Task: tune the strain along [100] under uniaxial stress until ZrHfTa2O8 (Pm) has a density of 9.66 g/cm³, within 0.01 g/cm³. All runs are r2SCAN in VASP. The available settings are limited to -4.5, -3, -1.5 and 0 %, and the answer must be sought among these.

We started at 0 % and got 9.51 g/cm³. With the value too low and knowing that stretching a crystal usually lowers its density, we step over to -1.5 %. That run gives 9.55 g/cm³. The linear estimate says about -5.6 %. We ran the nearest available setting, -4.5 %, and got 9.66 g/cm³. That is within the tolerance, so the search stops here after three runs.

For the record, every run described so far is listed below in the order it was done.

```
strain (%)  density (g/cm³)
0                      9.51
-1.5                   9.55
-4.5                   9.66
```